Reaching a wanted uniaxial stress in Cs2TiF6 (P-3m1): a scan of the strain along [1-100] under uniaxial stress

For Cs2TiF6 (P-3m1), the strain along [1-100] under uniaxial stress is varied until the uniaxial stress reaches -0.421 GPa within 0.080 GPa, with each run calculated by PBEsol in GPAW 26.7.0. At settings other than -2.4, -1.2, +1.2 and +2.4 %, no runs could be done.

At +2.4 %, the first calculation gives 0.762 GPa. Up to this point the value was too high. It is known that more stretching needs more tensile stress, so the search moved to -1.2 % and obtained -0.399 GPa. This meets the target within the tolerance, which ended the search.